Mercury-doped crystals: identification of a crystal with a target change in volume per atom

Which of 10 mercury-doped crystals has a change in volume per atom of 3.5 % within 0.2 %? Candidates are calculated one after the other with PET-OMat-S in UPET.

Values of distance to the site's neighbours for each candidate, from earlier calculations, are listed below.

```
candidate  crystal structure                      defect  mean distance to neighbours (Å)
Al6InSb7                 R3m  Hg-doped, cell of 56 atoms                            2.788
Al2AsP                  P3m1  Hg-doped, cell of 36 atoms                            2.592
MgAl2O4                  R3m  Hg-doped, cell of 28 atoms                            2.179
Ga6Sb5As                Pmm2  Hg-doped, cell of 24 atoms                            2.785
VGaC2                     Cm  Hg-doped, cell of 40 atoms                            2.302
Ga4FeCo3              P4/mmm  Hg-doped, cell of 32 atoms                            2.702
CsAlO2                 Fd-3m  Hg-doped, cell of 32 atoms                            2.200
CdS                 wurtzite  Hg-doped, cell of 36 atoms                            2.596
ZnAg2I4               Pmn2_1  Hg-doped, cell of 28 atoms                            2.864
In4Sb3As               P-43m  Hg-doped, cell of 32 atoms                            2.800
```

Earlier results for mercury-doped crystals show that those with a larger distance to the site's neighbours mostly have a smaller change in volume per atom. This guides the choice of candidates.

1. The search starts with Hg-doped Al6InSb7, which gives -0.2 %.
2. Too low. Moving to a smaller distance to the site's neighbours, the next run is Hg-doped VGaC2 (distance to the site's neighbours 2.302 Å), with a result of 1.5 %.
3. Since the value is below the target, Hg-doped MgAl2O4 is chosen next for its smaller distance to the site's neighbours of 2.179 Å. It yields 5.8 %.
4. The linear estimate is a distance to the site's neighbours of about 2.245 Å. Among the candidates not yet calculated, Hg-doped CsAlO2 is closest with 2.200 Å. It gives 4.0 %.

The four runs completed do not yield the wanted crystal. Taken together with the search rule, they bound its distance to the site's neighbours between 2.200 Å and 2.302 Å. None of the candidates not yet computed has a distance to the site's neighbours in that interval, so the search stops here. The closest result was Hg-doped CsAlO2's, at 4.0 %.